Screening crystals of space group Pm for a target minimum direct gap

This search covers 10 crystals of space group Pm. The aim is a minimum direct gap of 1.6 eV, within 0.1 eV, calculated with optB88-vdW in SIESTA, one crystal after another. Before these calculations, another method, PBE, relaxes the crystal structures.

We already have the mean atomic mass of each candidate, listed here:

```
candidate,mean atomic mass (u)
MgHg3SeS3,100.2
Si2GeSn3N8,42.6
Ga2BAsN4,35.2
Si3GeSnPbN8,42.5
ScAl2InCd2O8,40.5
Mg3CdGe4O8,37.7
ScGa2BN4,31.4
AlGa2BN4,29.2
Si3Ge2SnN8,32.9
Ga2InBN4,40.1
```

The choice follows a trend from earlier results: in crystals of space group Pm, the mean atomic mass and minimum direct gap mostly move in opposite directions, so a higher mean atomic mass points to a smaller minimum direct gap.

The calculation for Ga2InBN4, our first pick, gives 1.3 eV. Below target, so a lower mean atomic mass is next: ScGa2BN4 (31.4 u) gives 2.3 eV. The linear estimate from the last two results points to a mean atomic mass near 37.5 u. The closest remaining candidate is Mg3CdGe4O8, at 37.7 u. Result: 1.4 eV. We fit a straight line to the last two results and find a mean atomic mass of about 36.3 u. Among the rest, Ga2BAsN4 (35.2 u) is nearest. It gives 1.7 eV. This is the crystal we want, and the search ends.